Finding a crystal with a wanted minimum direct gap among crystals of space group Pna2_1

Here we look for a crystal with a minimum direct gap of 5.061 eV, within 0.200 eV, among 13 crystals of space group Pna2_1. One candidate at a time is calculated with HSE06@PBE using GPAW 26.7.0. One detail to keep in mind is that the crystal structures were relaxed with r2SCAN before these calculations were made. The mean atomic mass of each candidate is already known, as listed in the table below.

```
candidate  mean atomic mass (u)
InAlN2                    42.45
NbSbO4                    46.44
LiInSe2                   69.93
CdP2                      58.12
MgGeAs2                   61.69
ZnSnN2                    53.03
AlAgO2                    41.71
MgSiN2                    20.10
MgGeN2                    31.24
ZnSiN2                    30.37
BeSiN2                    16.28
MgZnO2                    30.42
LiGaO2                    27.17
```

Earlier results for crystals of space group Pna2_1 show that those with a higher mean atomic mass mostly have a smaller minimum direct gap. We can use this to guide the choice.

To start, we calculate InAlN2 and obtain 2.729 eV. That falls short, so the next candidate is MgSiN2, with a lower mean atomic mass of 20.10 u. Its result is 6.010 eV. Next, we draw a straight line through the last two results. It meets the target near a mean atomic mass of 26.56 u, so we take LiGaO2, the closest remaining candidate at 27.17 u, and get 5.010 eV. This crystal matches the target, which ends the search after three runs.